The question here was which of the 12 crystals that contain calcium reaches an elastic constant C13 of 18.10 GPa to within 2.00 GPa. I used PET-OMAD-S in UPET 0.3.1 and calculated the candidates one after the other. Earlier calculations give the mean nearest-neighbour distance for every candidate. I list them below.

| candidate | mean nearest-neighbour distance (Å) |
|---|---|
| Sr2CaSe3 (P-3m1) | 3.0274 |
| Ca4Bi2O (I4/mmm) | 2.6845 |
| CaPd2P2 (I4/mmm) | 2.4676 |
| CaCdC2O6 (R-3) | 1.4975 |
| Ca6AsPCl6 (P4/mmm) | 2.8134 |
| CaWO4 (I4_1/a) | 1.9020 |
| CaMgSi (P4/nmm) | 2.8423 |
| CaMoSe4 (I4_1/a) | 2.4334 |
| Ca2Sb (I4/mmm) | 3.1712 |
| K2Ba3Sr2Ca (R3m) | 4.1168 |
| CaPdTe (I4_1md) | 2.7978 |
| Ca2ZnH6 (I4/mmm) | 1.9640 |

Earlier results for crystals that contain calcium show that those with a larger mean nearest-neighbour distance mostly have a lower elastic constant C13. I used this to guide my choice. The search started with CaMgSi, whose elastic constant C13 turned out to be 28.45 GPa. Since the result was above the target, I moved to a larger mean nearest-neighbour distance and tried Ca2Sb (3.1712 Å), which gave 17.53 GPa. So this is the crystal I was searching for, and I stopped at this point.